### Worked exercise: searching crystals of space group R3m for a given density

Among 12 crystals of space group R3m, one with a density of 4.83 g/cm³, within 0.10 g/cm³, is to be found. Candidates are calculated one by one with revPBE+D3(BJ) in SIESTA 5.4.2. We already know the mean atomic mass of all candidates:

| candidate | mean atomic mass (u) |
|---|---|
| GaInSb2 | 107.0 |
| GaInAs2 | 83.6 |
| BaMgTeSe | 92.1 |
| MgGeN2 | 31.2 |
| MgHg4Te4Se | 141.6 |
| BiSbTe2Se | 133.0 |
| MgSnN2 | 42.8 |
| Ga2TeSe | 86.5 |
| ZnAl2S4 | 35.4 |
| ZnHg4Te4Se | 145.7 |
| GaInN2 | 53.1 |
| CaMgTeSe | 67.7 |

For crystals of space group R3m, earlier results suggest that the density tends to be higher when the mean atomic mass is higher. We let this guide the search.

Our first choice is GaInSb2, which gives 5.54 g/cm³.

This is too high, so we turn to a crystal with a lower mean atomic mass: GaInAs2, with 83.6 u. It gives 5.34 g/cm³.

The result is above the target. The next candidate should have a lower mean atomic mass, so we take CaMgTeSe (67.7 u) and obtain 4.47 g/cm³.

The last step is to compare the remaining candidates with the range the search now calls for. By the search rule and the results so far, a mean atomic mass between 67.7 u and 83.6 u is needed to reach 4.83 g/cm³. None of the untried candidates has one. With three runs made in total, the search ends, and the closest result belongs to CaMgTeSe, with 4.47 g/cm³.